The thickness of a film with (11-20) faces is sought at which the minimum direct gap of MgZnSeS (P3m1) reaches 3.558 eV, within 0.030 eV. This is answered by calculations with HSE06@PBE in GPAW. For the structures, an earlier relaxation with PBE was used. Only the settings 4, 6.1, 8.1 and 10.1 Å are available for runs.

The search is started at 6.1 Å. The result is 3.644 eV.

This result is too high. To find the direction, a second run is needed. At 8.1 Å, it gives 3.558 eV. With this, the tolerance is met after two runs. No further runs are made.